For MgZn2O3 (Imm2), I searched for the biaxial strain in the (001) plane that sets its strain normal to the plane to 2.4 %, within 0.3 %, using PBEsol in Quantum ESPRESSO. The settings available to me were limited to -1.6, -0.8, +0.8 and +1.6 %.

My first run, at +0.8 %, gives -1.3 %. So far the value was too low. It is well established that a crystal that is stretched in a plane usually gets thinner across it, so the next setting to try was -1.6 %, and it gave 2.4 %. This is within the tolerance, so the search is over.